Sought: the pressure that gives InTe (rock salt) a density of 7.287 g/cm³, within 0.030 g/cm³. All runs were made with AM05 in SIESTA. No settings other than 0, 1, 2 and 4 GPa were considered in the calculations.

The first run, at 0 GPa, gives 6.764 g/cm³.

The next run used 1 GPa, which gave 6.907 g/cm³. This setting was chosen on the side indicated by physics, since pressure raises the density and the preceding value was too low.

A linear estimate through the last two results gives about 3.7 GPa. The closest available setting, 4 GPa, is used next and yields 7.275 g/cm³.

This value lies within the tolerance, so the search was concluded after three runs.